Setting the mean nearest-neighbour distance of GaAlAs2 (P-4m2) by means of strain along [001] under uniaxial stress

The target is a mean nearest-neighbour distance of 2.437 Å for GaAlAs2 (P-4m2), with a tolerance of 0.001 Å. The setting varied is the strain along [001] under uniaxial stress. Each run uses LDA in VASP 6.6.1. Calculations are available only at -1, 0, +1 and +2 %.

The first run is at +2 %. It gives 2.442 Å.

A result that is too high calls for a change of setting. The change is chosen because stretching a crystal usually moves its atoms apart. 0 % is taken next. It yields 2.437 Å. This is within the tolerance. The search ends here.